Which of 10 films with (010) faces has a net spin moment per atom of 0.46 μB, within 0.09 μB? The net spin moment per atom is calculated for one candidate at a time, with PBE in CP2K. The geometry was not relaxed here. That step used PBEsol beforehand.

We start from earlier calculations. They give the following density of states near the Fermi level for the candidates.

```
candidate        crystal structure                     film  DOS within 0.2 eV of the Fermi level (states/eV per atom)
VWMo3C5(010)                     –   14 Å, V at the surface                                                      0.453
TaWMo3C5(010)                    –  14 Å, Ta at the surface                                                      0.452
Fe3B10P2(010)                    –    8 Å, P at the surface                                                      0.323
FeMo(010)                     Cmme                    8.3 Å                                                      0.847
MnFe2Ni3B3(010)                  –   8 Å, Mn at the surface                                                      0.564
Fe2Co(010)                    Fmmm                    4.0 Å                                                      0.793
NbWMo3C5(010)                    –  14 Å, Nb at the surface                                                      0.416
FeCo(010)                        –   8 Å, Fe at the surface                                                      0.854
FeB4(010)                     Pnnm                    5.3 Å                                                      0.386
MnFeB2(010)                 Pmc2_1                   12.1 Å                                                      0.531
```

A rule from earlier results applies to films with (010) faces. Those with a higher density of states near the Fermi level mostly have a larger net spin moment per atom. So the density of states near the Fermi level guides the choice.

We start with MnFeB2(010). The result is 0.91 μB.

Above target, so the search turns to a lower density of states near the Fermi level. NbWMo3C5(010) has 0.416 states/eV per atom and gives 0.00 μB.

Next comes a linear estimate: a density of states near the Fermi level of about 0.474 states/eV per atom. That points to VWMo3C5(010), whose density of states near the Fermi level is 0.453 states/eV per atom. It gives 0.00 μB.

Summary of the search: three runs in total, and no crystal found. Judging by the results and the guiding rule, the wanted density of states near the Fermi level lies between 0.453 states/eV per atom and 0.531 states/eV per atom. No untried candidate has a value in this interval. Nearest was MnFeB2(010), with 0.91 μB.